### Screening crystals that contain oxygen by band gap

This search looks for a band gap of 0.656 eV, within 0.100 eV, among 14 crystals that contain oxygen. Each candidate is calculated in turn with r2SCAN+rVV10 in the unnamed plane-wave code.

Known values of the formation energy, from earlier calculations, are listed for each candidate in the table.

```
candidate   structure  formation energy (eV/atom)
MgGeSn4O6        Pmm2                      −1.542
CaCdSi2O6        C2/c                      −2.847
Be4S3O          P-43m                      −1.529
Mg4HfTiO8        C2/m                      −3.239
Nb2O5            Pmmn                      −2.903
MgCd3Cu2O6       P31m                      −1.166
HfAl2SnO6      P4/mmm                      −2.734
Ge3N2O3          Cmcm                      −0.968
Sr2ZrTiO6        P4mm                      −3.546
ZnFeC2O6          R-3                      −1.536
CoAuH4O4          P-1                      −0.867
PbSb2O6            R3                      −1.332
MoO3           P4/ncc                      −2.070
SrW2O6           C2/m                      −2.589
```

Among crystals that contain oxygen, those with a higher formation energy mostly have a smaller band gap, according to earlier results. The search uses this trend. We start with Mg4HfTiO8, which gives 3.400 eV. The value lies above the target, so we move to a higher formation energy. ZnFeC2O6 has −1.536 eV/atom and gives 0.000 eV. A straight line through the last two results puts the target at a formation energy of about −1.865 eV/atom. Among the remaining candidates, MoO3 comes nearest, at −2.070 eV/atom. It gives 1.022 eV. The result is too high. We therefore pick a crystal with a higher formation energy: MgGeSn4O6, at −1.542 eV/atom. It gives 0.289 eV. The search ends without a match. The results so far and the search rule place the wanted crystal at a formation energy between −2.070 eV/atom and −1.542 eV/atom. No untried candidate has a formation energy in that range. The closest result was that of MoO3, at 1.022 eV.